## Search over share of Ga replaced by Al for a target density in Ga4AsP3 (Amm2)

The aim is to find the share of Ga replaced by Al that brings the density of Ga4AsP3 (Amm2) to 2.724 g/cm³, within 0.090 g/cm³. We answer this with PBEsol in VASP 6.6.1. The available settings are limited to 0, 25, 50, 75 and 100 %.

At 25 %, the first calculation yields 4.032 g/cm³.

The result lies above the target, so we probe 50 % to see which way the value moves. This run gives 3.589 g/cm³.

From a straight line through the two most recent runs, the target lies at roughly 99 %. At 100 %, the closest available setting, we find 2.719 g/cm³.

This satisfies the tolerance, and the search concludes.